This search covers 12 crystals of space group I4mm that contain sulfur. The goal is a density of 4.5 g/cm³, within 0.1 g/cm³. Each candidate is calculated in turn with PBEsol in VASP. The mean atomic masses of all candidates are known in advance. They are shown below.

| candidate | mean atomic mass (u) |
|---|---|
| Sn4PbTe3S2 | 112.90 |
| Ba2Ca2BiAsS | 95.83 |
| ZnSnPb3S5 | 96.60 |
| BaSr2Sc2S6 | 54.08 |
| HgSnPb3S5 | 110.12 |
| CdSn4Te3S2 | 103.42 |
| ZrPtSn3S7 | 72.24 |
| Mg2SnSe2S | 59.55 |
| Cd4PbSe2S3 | 91.10 |
| CdSnPb3S5 | 101.30 |
| MgSnPb3S5 | 92.49 |
| MgSnPbS3 | 74.40 |

Among crystals of space group I4mm that contain sulfur, a higher mean atomic mass usually goes with a higher density. The search uses this to pick the next candidate. First, HgSnPb3S5 is calculated. It gives 7.5 g/cm³. The result is above the target. The next candidate should have a lower mean atomic mass. That is Mg2SnSe2S, at 59.55 u, which gives 4.5 g/cm³. The search is complete after two runs. This crystal meets the target.